The aim is to find the pressure at which the mean nearest-neighbour distance of FeNi4Ru3 (R-3m) reaches 2.583 Å, to within 0.002 Å. This is determined from calculations with PBE in GPAW 26.7.0. Results can only be obtained for 0, 2.5, 5 and 7.5 GPa.

The first run, at 7.5 GPa, gives 2.558 Å. At this stage the result is too low. It is known that pressure usually brings the atoms closer together, so the search moved to 5 GPa, which gave 2.568 Å. The change was in the right direction but insufficient. At 2.5 GPa, further along, the result is 2.577 Å. The last two runs, joined by a straight line, reach the target at approximately 0.8 GPa. The next run is therefore at 0 GPa, which gives 2.587 Å. The search stops here with no setting inside the tolerance. Between the neighbouring settings 0 GPa and 2.5 GPa the result passes 2.583 Å, and a straight line through the two results reaches it at roughly 1.0 GPa. The closest actual result is that of 0 GPa, 2.587 Å.